The question is at which share of Br replaced by Cl the volume per atom of CsLiBr2 (P4/nmm) equals 29.6 Å³, to within 0.3 Å³. It is answered by PET-OMat-S calculations carried out in UPET. Runs are available only at the following settings: 0, 25, 50, 75 and 100 %.

Run 1, at 50 %: 32.4 Å³. The value is too high, and the direction of change is not yet known. A second run at 25 % gives 33.6 Å³. Direction wrong. Next run on the opposite side, at 75 %: 31.0 Å³. The change was in the right direction but too small. Continuing to 100 % gives 29.5 Å³. The tolerance is met. No further runs are made. The exact target value of 29.6 Å³ lies at about 98.3 %, according to interpolation between runs.